Using GFN1-xTB in tblite, we calculate the change in volume per atom of 9 boron-doped crystals that contain nitrogen one by one until one reaches 0.26 % within 0.05 %. The following table collects the distance to the site's neighbours of the candidates, taken from earlier calculations.

| candidate | crystal structure | defect | mean distance to neighbours (Å) |
|---|---|---|---|
| Ti2CN | P4/mmm | B-doped, cell of 32 atoms | 2.1503 |
| TiN | I4/mmm | B-doped, −1% biaxial strain in the (001) plane, cell of 32 atoms | 2.1179 |
| Ti4CN3 | P4/mmm | B-doped, cell of 32 atoms | 2.1419 |
| V2CN | P4/mmm | B-doped, cell of 32 atoms | 2.0786 |
| Ti6CN5 | C2/m | B-doped, cell of 24 atoms | 2.1435 |
| Ti2N | I4_1/amd | B-doped, cell of 30 atoms | 2.1661 |
| Ti8CN3 | P-4m2 | B-doped, cell of 24 atoms | 2.1709 |
| V3CN2 | P-3m1 | B-doped, cell of 24 atoms | 2.0945 |
| Ti4C3N | R-3m | B-doped, cell of 32 atoms | 2.1649 |

Earlier work on boron-doped crystals that contain nitrogen shows the change in volume per atom mostly rising together with the distance to the site's neighbours, so candidates with a larger distance to the site's neighbours are expected to have a larger change in volume per atom. Our first calculation, on B-doped Ti2CN, returns 0.71 %. The result exceeds the target. We therefore pick B-doped TiN, whose distance to the site's neighbours is smaller at 2.1179 Å, and obtain 0.90 %. B-doped TiN breaks the rule of thumb, since its result moves away from the target. Other factors besides the distance to the site's neighbours matter, so the search continues. Since the value lies above the target, we choose a smaller distance to the site's neighbours and calculate B-doped V2CN (2.0786 Å), which gives 0.21 %. The search therefore ends with this crystal after three runs.